Search among crystals that contain lanthanum for a target density of states near the Fermi level

I looked among 11 crystals that contain lanthanum for a density of states near the Fermi level of 0.854 states/eV per atom, within 0.030 states/eV per atom. The density of states near the Fermi level was calculated for one candidate after another, with PBEsol in Quantum ESPRESSO. Earlier calculations give the mean nearest-neighbour distance of all candidates, as listed below.

| candidate | structure | mean nearest-neighbour distance (Å) |
|---|---|---|
| LaNbC2 | P4/mmm | 2.43 |
| KLaHfNbO6 | F-43m | 2.17 |
| LiLaTiNbO6 | F-43m | 2.11 |
| La3AlP | Pm-3m | 2.98 |
| La2Ni3 | Cmce | 2.64 |
| LaAg | CsCl type | 3.25 |
| BaLaAg4 | F-43m | 3.07 |
| LaTaZn2N4 | I-4m2 | 2.15 |
| La6InCdC2 | P4/mmm | 2.79 |
| La3Sc3Hg2C2 | P-4m2 | 2.53 |
| La2MnCoSi2 | P-4m2 | 2.54 |

Among crystals that contain lanthanum, earlier results show that those with a larger mean nearest-neighbour distance mostly have a higher density of states near the Fermi level. I used this to guide the choice. I started with LaTaZn2N4, which gives 0.028 states/eV per atom. The result lies below the target, so the next candidate was La3AlP, with a larger mean nearest-neighbour distance of 2.98 Å. Its result is 0.652 states/eV per atom. A straight line through the last two results puts the target at a mean nearest-neighbour distance of about 3.25 Å. Of the remaining candidates, LaAg comes nearest, at 3.25 Å. It gives 1.061 states/eV per atom. The linear estimate from the last two results is a mean nearest-neighbour distance of about 3.11 Å. Among the remaining crystals, BaLaAg4 with 3.07 Å is nearest, and its result is 0.837 states/eV per atom. So this is the crystal that the search was meant to find, reached after four runs.